**Finding the share of Ga replaced by In for a target band gap in Al2Ga3As3P2 (Cm)**

The workflow varies the share of Ga replaced by In for Al2Ga3As3P2 (Cm). It stops when the calculated band gap is within 0.02 eV of 0.48 eV. All runs use PBEsol in VASP. Calculations are restricted to the settings 0, 33.3, 66.7, 83.3 and 100 %.

Run one uses 33.3 %. It yields 0.74 eV. The result lies above the target. The direction of change is not yet known. The next run, at 66.7 %, gives 0.73 eV. The last step fell short. The search continues past it, at 83.3 %. The calculation gives 0.56 eV. More change in the same direction is needed. The next run uses 100 %. It yields 0.47 eV. The result is close enough to the target. The search finishes after four runs.